For Ta (bcc), the task is to tune the strain along [110] under uniaxial stress until the volume per atom is 18.29 Å³, within 0.01 Å³. Each setting is calculated with r2SCAN in GPAW 26.7.0. The calculations can be done at 0, +0.8, +1.6 and +2.4 % and at no other settings.

At 0 %, the starting point, the result is 18.13 Å³. Our current value was too low. Physics helps here: stretching a crystal usually gives it more volume. That fixes the side of the next setting, +0.8 %, and the run there gave 18.18 Å³. Drawing a straight line through the last two results puts the target at roughly +2.56 %. The next run was therefore at +2.4 %, the nearest available setting, and gives 18.29 Å³. That meets the target of 18.29 Å³ within the tolerance, which ends the search after three runs.

The following table gives every run from this report, listed in the order in which it was done.

| strain (%) | volume per atom (Å³) |
|---|---|
| 0 | 18.13 |
| 0.8 | 18.18 |
| 2.4 | 18.29 |